# Searching crystals that contain germanium for a target mean nearest-neighbour distance

Among 13 crystals that contain germanium, we want one whose mean nearest-neighbour distance comes to 2.4646 Å, within 0.0200 Å. Calculations run one candidate at a time with PBEsol in VASP 6.6.1. We already have the mean atomic mass for all candidates, as listed below.

| candidate | mean atomic mass (u) |
|---|---|
| CoNiPd2Si2Ge2 (Pm) | 66.49 |
| SmCo2Ge2 (I4/mmm) | 82.70 |
| Ni4SiGe3 (Pm) | 60.09 |
| Ta3V7Ge6 (P-62m) | 83.45 |
| Co8Si7Ge (Cm) | 46.29 |
| Ca3GeO (Imma) | 41.77 |
| TiGe (NiAs type) | 60.25 |
| Zn2Cd2GeSnO8 (Pmm2) | 48.21 |
| Ge2SnC (R3m) | 69.00 |
| Ca2Mg2ScHfGe4 (Amm2) | 64.27 |
| Si2GeC (P3m1) | 35.20 |
| CoGe (P2_13) | 65.78 |
| Ti3GeO8 (Cmmm) | 28.69 |

Past results for crystals that contain germanium point the way: a higher mean atomic mass has mostly come with a larger mean nearest-neighbour distance, and the choice follows from that.

We start with Co8Si7Ge, which gives a mean nearest-neighbour distance of 2.2643 Å. That is too low, so a crystal with a higher mean atomic mass is next: Ni4SiGe3, whose mean atomic mass is 60.09 u. It gives 2.3091 Å. Too low a value calls for a higher mean atomic mass. The candidate Ge2SnC, with 69.00 u, is calculated next and gives 2.1597 Å. The step to Ge2SnC went against expectations and away from the target. The mean atomic mass alone does not decide the outcome, and we continue from here. As the result falls short of the target, the search turns to a crystal with a higher mean atomic mass, namely Ta3V7Ge6 (83.45 u), and obtains 2.5072 Å. Following a straight line through the two latest results, we aim for a mean atomic mass of about 81.68 u. That points to SmCo2Ge2 (82.70 u), which gives 2.4670 Å. That fits the target of 2.4646 Å, so this crystal is the answer.